This search uses PBEsol in Quantum ESPRESSO to find the biaxial strain in the (110) plane at which Cu2Ir (I4/mmm) reaches a volume per atom of 12.194 Å³ within 0.008 Å³. Only a fixed set of settings is available for the runs, namely -1.5, -1, -0.5 and 0 %.

We begin at 0 % and obtain 12.357 Å³. The result so far is too high. Since stretching a crystal usually gives it more volume, the next setting should lie on the side that corrects this, so we ran −1 %, which gave 12.250 Å³. A linear estimate from the last two runs puts the target at roughly −1.52 %. The nearest setting available is −1.5 %, and the run there yields 12.195 Å³. This meets the target within the tolerance, and the search stops here. All together, three runs were made.

For reference, all of these runs are collected in the following table, in the order they were carried out.

```
strain (%)  volume per atom (Å³)
0                         12.357
−1                        12.250
−1.5                      12.195
```